## Screening films with (11-20) faces by ionisation energy

Goal: among 10 films with (11-20) faces, find one whose ionisation energy is 7.06 eV within 0.10 eV. Method: PBE calculations in SIESTA 5.4.2, one candidate after another. From earlier calculations, the band gap of every candidate is already known:

```
candidate              crystal structure                     film  band gap (eV)
LiNbO3(11-20)                        R3c                    7.8 Å          2.979
GaP(11-20)                      wurtzite                    3.9 Å          2.007
CdS(11-20)                      wurtzite                    8.2 Å          2.014
CuAgBr2(11-20)                       R3m                    4.2 Å          1.659
In3AsPN(11-20)                      P3m1                    8.1 Å          0.604
GeTe(11-20)                            –  13 Å, Ge at the surface          0.706
Ga4BiSbP2(11-20)                       –   8 Å, Bi at the surface          0.813
BaSr2CaO4(11-20)                       –   8 Å, Ca at the surface          2.208
BN(11-20)                       wurtzite                    7.7 Å          3.982
Ga5In10Sb4As11(11-20)                  –  11 Å, Sb at the surface          0.708
```

To decide which candidate to try, we use what is known about films with (11-20) faces. Earlier results show that those with a larger band gap mostly have a higher ionisation energy.

The first candidate is CdS(11-20). Its ionisation energy comes out as 6.06 eV. This is too low, so the next candidate should have a larger band gap. We take LiNbO3(11-20), whose band gap is 2.979 eV. It gives 7.10 eV. The result lies within the tolerance around the target, which makes this crystal the answer to the search.